Searching among crystals of space group Fd-3m for a crystal with a chosen minimum direct gap

The aim is to find which of 15 crystals of space group Fd-3m has a minimum direct gap of 5.3 eV, within 0.2 eV, calculating one candidate at a time with LDA in VASP 6.6.1. Earlier calculations already provide mean nearest-neighbour distance for all candidates, summarised in this table.

\begin{tabular}{lr}
\hline
candidate & mean nearest-neighbour distance (Å) \\
\hline
SnO2 & 1.9027 \\
TiO2 & 1.7952 \\
Ge3N4 & 1.9113 \\
Ti2Bi2O7 & 2.0281 \\
HfS2 & 2.5120 \\
NaAu3S2 & 2.4754 \\
SnS2 & 2.5572 \\
Sn2Bi2O7 & 2.1199 \\
NaAg3S2 & 2.4926 \\
Zr3N4 & 2.1130 \\
Si3N4 & 1.7981 \\
NaLi3S2 & 2.3906 \\
CO2 & 1.3588 \\
K3NaS2 & 3.0384 \\
SiO2 & 1.6024 \\
\hline
\end{tabular}

For crystals of space group Fd-3m, earlier results indicate that minimum direct gap mostly falls where mean nearest-neighbour distance is larger. The search uses this to pick candidates.

Starting with K3NaS2, the calculation gives 1.7 eV. Too low. Next is Ti2Bi2O7, whose mean nearest-neighbour distance of 2.0281 Å is smaller, with a result of 2.6 eV. The value lies below the target. A candidate with a smaller mean nearest-neighbour distance is needed. SiO2, at 1.6024 Å, gives 5.3 eV. That matches 5.3 eV closely enough, so the search stops after three runs.